To find the biaxial strain in the (0001) plane at which the mean nearest-neighbour distance of HfRhGe (P-62m) is 2.607 Å, within 0.002 Å, I ran a series of calculations with r2SCAN in VASP. Runs are possible only at 0, +0.75, +1.5 and +2.25 %, so that is the set of settings to choose from.

At 0 %, the first calculation came out at 2.604 Å.

Since the value was too low and stretching a crystal usually moves its atoms apart, the sensible next step was +1.5 %. It gave 2.618 Å.

Because the target falls between the values at 0 % and +1.5 %, the obvious next setting was +0.75 %, which gave 2.612 Å.

No setting reached the target in the end. 0 % and +0.75 % are neighbours among the available settings, and 2.607 Å lies between their results, yet neither result falls within the tolerance. The closer of the two is 0 %, with 2.604 Å, and a straight line between them reaches the target at about +0.28 %.